# Finding a target degree of spin polarisation near the Fermi level among crystals of space group Cmmm

Goal: among 9 crystals of space group Cmmm, find one with a degree of spin polarisation near the Fermi level of 29.7 % within 2.0 %. Each candidate is calculated in turn with LDA using SIESTA 5.4.2. Structures used here were relaxed beforehand with PBEsol.

For guidance, the known mean atomic mass of each candidate appears in the following table.

| candidate | mean atomic mass (u) |
|---|---|
| NbMn | 74 |
| NbCrS4 | 46 |
| MnCo2Pd5 | 88 |
| MnNi2Pt3Ru2 | 120 |
| MnCo2Ni5 | 58 |
| MnNi2Pt | 92 |
| MnCo2Pt5 | 144 |
| MnCrO4 | 28 |
| Fe2NiPt | 91 |

The choice is guided by earlier results for crystals of space group Cmmm: where the mean atomic mass is higher, the degree of spin polarisation near the Fermi level is mostly lower.

The first candidate is MnCrO4, and its degree of spin polarisation near the Fermi level comes out as 53.4 %.

With the value too high, NbMn is tried next for its higher mean atomic mass of 74 u. Result: 29.2 %.

This is the crystal that was looked for. It meets 29.7 %, and the search needed two runs.